# The strain along [001] under uniaxial stress needed for a chosen mean nearest-neighbour distance in MgSe (rock salt)

Target: a mean nearest-neighbour distance of 2.7052 Å for MgSe (rock salt), with a tolerance of 0.0008 Å. We vary the strain along [001] under uniaxial stress and calculate each case with LDA in CP2K. The available runs are at 0, +1.2, +2.4 and +3.6 % only.

The first calculation is at 0 %, and it gives 2.7217 Å. The first run used an end of the available range and gave a value above the target. Only settings on one side remain, so +2.4 % is run next. It gives 2.7101 Å. A linear estimate through the last two runs points to about +3.4 %. We run the nearest setting, +3.6 %, and obtain 2.7048 Å. That is inside the tolerance. No further runs are needed.